# Biaxial strain in the (0001) plane required for a chosen mean nearest-neighbour distance in WS2 (P6_3/mmc)

Using VASP at the PBE+D3(BJ) level, we searched for the biaxial strain in the (0001) plane giving WS2 (P6_3/mmc) a mean nearest-neighbour distance of 2.395 Å, within 0.001 Å. The settings open to us are limited to -2, -1, 0, +1 and +2 %.

Starting at 0 %, we obtain 2.407 Å.
Stretching a crystal usually moves its atoms apart, as is well established. With the value too high, the search moves to -2 % and obtains 2.395 Å.
That falls within the tolerance, which ends the search after two runs.